Searching over the biaxial strain in the (0001) plane for a target volume per atom in La2SnPbO6 (R-3)

The task is to find the biaxial strain in the (0001) plane at which La2SnPbO6 (R-3) has a volume per atom of 15.96 Å³, within 0.04 Å³. The calculations are carried out with PBEsol in Quantum ESPRESSO 7.5. Calculations can only be run at the following settings: -1, 0, +1 and +2 %.

Starting at −1 %, we obtain 15.69 Å³. The current value is too low, and stretching a crystal usually gives it more volume. This points towards +1 %, where the result is 16.09 Å³. A linear estimate from the last two runs puts the target at about +0.4 %. The nearest setting we can use is 0 %, giving 15.88 Å³. Neither 0 % nor +1 % gives a result within the tolerance, even though the target of 15.96 Å³ lies between them and they are adjacent settings. The closest result is that of 0 %, namely 15.88 Å³, and a linear estimate places the target at about +0.4 %.